### Following the change in volume per atom of Li2InSn (Heusler) as the pressure changes, up to the target value

The question here is at which pressure the change in volume per atom of Li2InSn (Heusler) reaches -7.5 %, within 0.4 %, and we answer it with LDA calculations in SIESTA 5.4.2. Now, runs can be done at 2, 4, 6 and 8 GPa, but not at any other setting.

Our opening run at 2 GPa yields -3.9 %. The first run lay at the limit of the available settings, and its value is too high. Of the settings left, 6 GPa is taken next. The result is -9.9 %. A straight line through the last two runs reaches the target at about 4.4 GPa. The nearest setting we can use is 4 GPa, and it gives -7.2 %. That result is within the tolerance, and the search ends.

If you want the whole sequence at a glance, every run so far is in the table below, in the order it was made.

| pressure (GPa) | change in volume (%) |
|---|---|
| 2 | -3.9 |
| 6 | -9.9 |
| 4 | -7.2 |